We have 8 crystals of space group Cmmm to choose from. We want one with a density of 5.5 g/cm³, give or take 0.2 g/cm³. Each candidate is calculated in turn with r2SCAN+D3(BJ) in GPAW 26.7.0. Here is the mean atomic mass of each candidate. These values are already known.

```
candidate  mean atomic mass (u)
AuPF4                        51
AuAsF4                       58
Li6IBrCl4                    33
AuBiF4                       80
BaS2                         67
SiC                          20
AuSbF4                       66
TiCl2F2                      31
```

Earlier results give us a rule of thumb for crystals of space group Cmmm. When the mean atomic mass is higher, the density is mostly higher too. This guides which candidate we try. We start with SiC. The result is 2.3 g/cm³. We are below the target. So we look for a higher mean atomic mass. AuAsF4, at 58 u, gives 5.9 g/cm³. A straight line through the last two results puts the target at a mean atomic mass of about 54 u. Of the crystals left, AuPF4 comes nearest, at 51 u. It gives 5.5 g/cm³. So the search ends here, after three runs. This is the crystal we wanted.